This memo sets out a search for the biaxial strain in its plane giving BiSb3Se6 (single layer) an electron affinity of 5.080 eV within 0.020 eV, using PBEsol calculations in GPAW 26.7.0. Runs are limited to 0, +0.75, +1.5 and +2.25 %, and no intermediate settings are available.

Starting at 0 %, the value obtained is 4.982 eV. The first result, taken at the end of the range, falls short of the target. That leaves settings on one side only, and +1.5 % is tried next, giving 5.195 eV. Drawing a straight line through the two most recent results puts the target near +0.69 %. At +0.75 %, the closest available setting, the result is 5.092 eV. The target is met at +0.75 %, with 5.092 eV. The search took three runs.